We ask what biaxial strain in the (001) plane brings the in-plane stress of IrRu3O8 (C2/m) to −2.3 GPa, allowing a deviation of 0.4 GPa. The answer is sought through calculations with BLYP in SIESTA. Runs are possible at no settings other than -1.5, -0.75, +0.75 and +1.5 %, so the question can be answered only to within the spacing of this set.

The search opens with a run at +0.75 %, which gives 2.2 GPa.

It is known that more stretching needs more tensile stress. With the current value too high, this fixes the side on which the search must continue, and the run with −0.75 % returned −2.2 GPa.

This meets the target −2.3 GPa within the tolerance, which concludes the search after two runs.